Which biaxial strain in the (001) plane gives WMo3Te8 (Imm2) the desired mean nearest-neighbour distance

For WMo3Te8 (Imm2), we search for the biaxial strain in the (001) plane that gives a mean nearest-neighbour distance of 2.725 Å within 0.001 Å. The runs use rev-vdW-DF2 in VASP 6.6.1. Calculations are available only at -3.6, -2.4, -1.2 and 0 %.

A first run at -3.6 % yields 2.709 Å.

Because stretching a crystal usually moves its atoms apart, a result that is too low points to -2.4 %. That setting gives 2.717 Å.

The last two runs suggest, by a straight line, about -1.2 %. The closest setting we can use is -1.2 %. It yields 2.725 Å.

The target is reached within the tolerance. In total, three runs were made.